For MgZnPI (P3m1), the question is which pressure brings the band gap to 1.61 eV, within 0.02 eV. Runs with r2SCAN in Quantum ESPRESSO settle it. Before these calculations were made, the structures were relaxed with PBEsol, a different method. For this question the available settings are 0, 2, 4 and 8 GPa, and the answer must be drawn from among them.

The search starts at 0 GPa, where the calculation gives 1.27 eV. The first run used a setting at one end of the available range, and its value came out too low. Only the settings on one side of it therefore remain, and the next is 4 GPa, which gives 1.46 eV.

A straight line through the last two runs reaches the target at about 7.2 GPa. The nearest setting available is 8 GPa, which gives 1.61 eV. The result meets the target of 1.61 eV within the tolerance, which ends the search after three runs.